This search looks for the strain along [0001] under uniaxial stress that gives Al2AsP (R3m) a maximum zone-centre phonon frequency without LO shift of 399 cm⁻¹, within 1 cm⁻¹. All runs use PBE in VASP. Calculations can be done for -1.5, 0, +1.5 and +3 % and for no other settings.

The first run is at 0 %. It gives 408 cm⁻¹. This is too high. One run does not show which way to go, so a second run is made at -1.5 %. It gives 418 cm⁻¹. A straight line through the last two runs reaches the target at about +1.4 %. The nearest available setting is +1.5 %. It gives 399 cm⁻¹. The target was 399 cm⁻¹. This result is within the tolerance. No further runs are needed.